**Worked example: the pressure at which Ni4SiGe (P-6m2) reaches a given lattice parameter c**

The task is to find the pressure at which Ni4SiGe (P-6m2) has a lattice parameter c of 5.0184 Å, within 0.0060 Å. Each trial is a PBE calculation in the unnamed plane-wave code. Only the settings 0, 3, 6, 9 and 12 GPa can be computed. Intermediate values are not available.

The first run, at 0 GPa, gives 5.0492 Å. Our value is too high at this stage. Since pressure usually shortens the lattice parameters, the next setting to try is 3 GPa, and it gives 5.0159 Å. This meets the target of 5.0184 Å within the tolerance, and the search ends after two runs. Interpolated between the runs, the setting for exactly 5.0184 Å comes out at about 2.77 GPa.